Which of 10 films with (11-20) faces has an electron affinity of 4.631 eV, within 0.030 eV? I calculated the electron affinity with LDA in GPAW 26.7.0, one candidate at a time. I had relaxed the crystal structures with PBE before these calculations. The table below lists the band gap of each candidate, taken from earlier calculations.

| candidate | crystal structure | film | band gap (eV) |
|---|---|---|---|
| CuCl(11-20) | wurtzite | 7.7 Å | 1.371 |
| Ga3SbAs2(11-20) | P3m1 | 10.4 Å | 0.597 |
| MgTe(11-20) | wurtzite | 11.5 Å | 2.437 |
| GaInSbP(11-20) | R3m | 6.4 Å | 0.209 |
| CdHgSeS(11-20) | R3m | 8.6 Å | 0.901 |
| Ga2SbAs(11-20) | R3m | 10.6 Å | 0.381 |
| In2AsP(11-20) | R3m | 8.6 Å | 0.962 |
| AlGaInAs3(11-20) | P3m1 | 6.3 Å | 0.448 |
| CdHgTeS(11-20) | – | 8 Å, Te at the surface | 0.668 |
| MgZnO2(11-20) | R3m | 8.2 Å | 1.822 |

I relied on a trend seen in earlier results for films with (11-20) faces: where the band gap is larger, the electron affinity mostly falls. My first calculation was for Ga3SbAs2(11-20). The result is 4.383 eV. That is too low, so I turned next to a crystal with a smaller band gap: GaInSbP(11-20), whose band gap is 0.209 eV. It gives 4.806 eV. A straight line through the last two results puts the target at a band gap of about 0.370 eV. Of the remaining candidates, Ga2SbAs(11-20) comes closest (0.381 eV), and it gives 4.532 eV. After three runs, the search ends without a match. From the results so far and the rule that guided the search, I expected the wanted crystal to have a band gap between 0.209 eV and 0.381 eV, but none of the untried candidates falls in that range. The closest result was that of Ga2SbAs(11-20), at 4.532 eV.